We search for the pressure that brings the density of AlCo (CsCl type) to 6.66 g/cm³. The tolerance is 0.02 g/cm³. All runs use r2SCAN in VASP 6.6.1. The settings available for runs are 0, 2.5, 5 and 10 GPa, and no others.

We start at 0 GPa. The result is 6.35 g/cm³. The current value is too low. The next setting follows from physics, because pressure raises the density. We choose 2.5 GPa. It yields 6.43 g/cm³. A straight line through the last two runs reaches the target at about 9.7 GPa. The nearest available setting is 10 GPa. It gives 6.65 g/cm³. This result meets the target. The search stops after three runs.